The aim is to find, among 11 crystals that contain calcium, one with a volume per atom of 13.23 Å³ within 0.90 Å³. Candidates are calculated one by one using PET-OMAD-S in UPET. Below, the candidates are listed together with their mean atomic mass, which is known beforehand.

| candidate | mean atomic mass (u) |
|---|---|
| SrCaW2O8 (I-4) | 52 |
| Ca3Ga3GeSn2H3 (R3) | 54 |
| CaMg2SbAs (P3m1) | 57 |
| Ca2VInO6 (P4/mmm) | 34 |
| NaCaI3 (Pnma) | 89 |
| Ca2CdSnS4 (P4/mmm) | 55 |
| Sr2CaSbN (P4/mmm) | 70 |
| CaB6 (Pm-3m) | 15 |
| BaCaMg4As4 (P2/m) | 57 |
| Cs2Ca2BrCl5 (Cmmm) | 60 |
| Ca2TiSiO6 (Fm-3m) | 25 |

In earlier results for crystals that contain calcium, crystals whose mean atomic mass is higher mostly have a volume per atom that is larger as well. This trend steers the search.

The search starts with BaCaMg4As4. Its volume per atom comes out at 24.81 Å³. As the value exceeds the target, a crystal with a lower mean atomic mass is chosen next. This is Ca2VInO6, at 34 u, and the result is 12.32 Å³. Since the value is too low, SrCaW2O8 is tried next because of its higher mean atomic mass of 52 u. Its result is 13.61 Å³. With this result inside the tolerance, the crystal sought has been found.